**A survey of crystals that contain zirconium for a chosen transverse speed of sound**

To find which of 9 crystals that contain zirconium reaches a transverse speed of sound of 2.5 km/s within 0.1 km/s, the candidates are calculated one after another with SevenNet at the SevenNet-l3i5 level.

For all candidates the mean atomic mass is available in advance, as the following table shows.

```
candidate    structure  mean atomic mass (u)
ZrHf3O8            P-1                    63
Zr2NbSiO8         Cmmm                    36
ZrSiN2O             Cc                    33
ZrNbC2          P4/nmm                    52
SrZr2PbO6         Pmm2                    57
BaSrZrTiO6       F-43m                    46
Zr2TaSi9C12       P31m                    32
CaZrCu2Sn2         R3m                    83
ZrNb2Pb3O9          Pm                    70
```

Among crystals that contain zirconium, earlier results indicate that a higher mean atomic mass mostly goes together with a lower transverse speed of sound, which served as a guide in selecting the next candidate.

Beginning with ZrNbC2, one obtains a transverse speed of sound of 4.7 km/s. Because the last value is too high, CaZrCu2Sn2 is chosen next for its higher mean atomic mass of 83 u, yielding 2.2 km/s. Too low a result leads next to ZrNb2Pb3O9, whose mean atomic mass of 70 u is lower, and the calculation gives 2.5 km/s. The crystal thus satisfies the requirement, and the search concluded after three runs.